We next determine the share of Sb replaced by As that gives GaAlSb2 (R3m) a lattice parameter a of 4.12 Å, within 0.02 Å, through a series of PET-MAD-S 1.6 calculations in UPET. Runs are available at 0, 25, 50, 75 and 100 % and at no other settings.

Beginning at 25 %, we find 4.26 Å.

The result is above the target, but from one run the direction to take is unclear. A run at 75 % gives 4.09 Å.

The target lies between the results at 25 % and 75 %, so we ran next at 50 %, between the two. It gives 4.17 Å.

We could not find a setting within the tolerance of the target. The neighbouring settings 50 % and 75 % give results on either side of 4.12 Å, and 75 % is the closer one at 4.09 Å. A linear estimate between them reaches the target near 66 %.